Using MACE 0.3.16 with MACE-MPA-0, we search for the pressure at which the mean nearest-neighbour distance of Ni3Cu3Sn2 (Pm) equals 2.57 Å to within 0.01 Å. Calculations can be run only at the settings 0, 2.5, 5 and 10 GPa.

The first run, at 2.5 GPa, gives 2.59 Å.

The result is too high. Physics helps with the next choice here: pressure usually brings the atoms closer together. Following this, we move to 5 GPa, which gives 2.57 Å.

This is within the tolerance, so the search ends here.